Calculations with PBEsol in FLEUR are made, one candidate after another, to find which of 12 crystals that contain indium reaches a minimum direct gap of 0.44 eV within 0.04 eV. Structural relaxation preceded these calculations and was carried out with r2SCAN.

Known in advance for all candidates is the mean atomic mass, as listed here:

```
candidate,structure,mean atomic mass (u)
YSc2In2N5,R-3m,48
Sc4InN5,Immm,36
Ga3In2P5,R3m,59
Lu2ScInN4,I-4m2,71
InAlSb2,I-42d,96
Y3Sc2InN6,P-3m1,46
Y2ScInN4,I-4m2,49
Zn2AlInO5,P6_3/mmc,39
Sc3InN4,C2/m,38
Al2InSb3,Imm2,89
YGaIn4N6,Cm,58
GaInAsP,Pmm2,73
```

Among crystals that contain indium, a higher mean atomic mass has generally gone together with a smaller minimum direct gap in earlier results, and the search makes use of this. The search begins with Al2InSb3. Its minimum direct gap is calculated to be 0.71 eV. Since the value is too high, InAlSb2 is calculated next, its mean atomic mass (96 u) being higher. The result is 0.46 eV. This value agrees with the target of 0.44 eV within the tolerance, so this crystal is the one sought.